Search over share of O replaced by Se for a set lattice parameter b in GeSnO4 (single layer)

Target: a lattice parameter b of 5.642 Å for GeSnO4 (single layer), within 0.080 Å. The setting varied is share of O replaced by Se, and each run uses PBEsol in VASP. The choice of setting is confined to 0, 25, 62.5 and 87.5 %.

A first run at 0 % yields 5.269 Å.

The first run used a setting at one end of the available range, and its value was too low. Only settings on one side therefore remain, and the next is 62.5 %, which gives 5.900 Å.

By a linear estimate the target lies at about 37 %. The nearest setting is 25 %, and it returns 5.501 Å.

Between 25 % and 62.5 % the result crosses 5.642 Å, but no available setting gets close enough. The nearer of the two is 25 % (5.501 Å). A straight-line estimate places the target at about 38 %.